**A search over the biaxial strain in the (001) plane for a wanted mean nearest-neighbour distance of Zn2SeS (P-4m2)**

The aim of this experiment is to find the biaxial strain in the (001) plane at which Zn2SeS (P-4m2) has a mean nearest-neighbour distance of 2.3721 Å, with a tolerance of 0.0020 Å. The runs use PBEsol in VASP 6.6.1. Within this protocol, a run can be made at each of 0, +1.5, +3 and +4.5 %, and at no setting outside this list.

Run 1 is made at 0 %. It gives 2.3600 Å. Because stretching a crystal usually moves its atoms apart, a result that is too low tells us which side to search next. The protocol takes +3 % and obtains 2.3806 Å. A linear estimate from the last two points puts the target near +1.8 %, so the run is made at +1.5 %, the closest setting available, and gives 2.3709 Å. That is within the tolerance, and no further run is needed.